The task is to tune the pressure for LiMgAs (half-Heusler) until its band gap is 0.827 eV, give or take 0.020 eV. Each run is an LDA+SOC calculation in VASP. Runs are possible only at 0, 5, 10 and 20 GPa.

Starting at 5 GPa gives 1.067 eV. Too high. With one point the direction is unclear. A second run at 10 GPa gives 0.985 eV. A straight line through the last two runs reaches the target at about 19.6 GPa. The nearest available setting is 20 GPa. It gives 0.840 eV. This meets the target of 0.827 eV. The search took three runs.

The table sums up the runs. The rows follow the order of calculation.

```
pressure (GPa),band gap (eV)
5,1.067
10,0.985
20,0.840
```